# A step-by-step screen of crystals of space group C2/m for a wanted band gap

Here we search among 14 crystals of space group C2/m for a crystal with a band gap of 3.03 eV, give or take 0.10 eV. Each candidate is calculated separately with r2SCAN+rVV10 in VASP. For these calculations we started from crystal structures that had been relaxed with PBEsol.

For each candidate the mean atomic mass is known in advance, as the following table shows.

```
candidate   mean atomic mass (u)
ZrHf2SnO8                     58
SrAl2Ga2                      56
HfSn3O8                       55
KNaGa2O4                      33
InAg7O4                       78
InAg7S4                       83
Ga2O3                         37
MgGeO3                        29
In4Au                        131
CrWB8                         32
CuAu2Sn3                     136
Al2Ga2GeO8                    30
InAg7Se4                      99
BaCa3O4                       40
```

For crystals of space group C2/m, earlier results suggest that a higher mean atomic mass usually goes together with a smaller band gap. This gives us a useful hint about which candidate to try next. The first candidate is In4Au, and the calculation gives a band gap of 0.00 eV. Since the result is too low, the next candidate should have a lower mean atomic mass. ZrHf2SnO8, at 58 u, gives 2.97 eV. So this is the crystal we were looking for, with a result close enough to 3.03 eV. The search took two runs.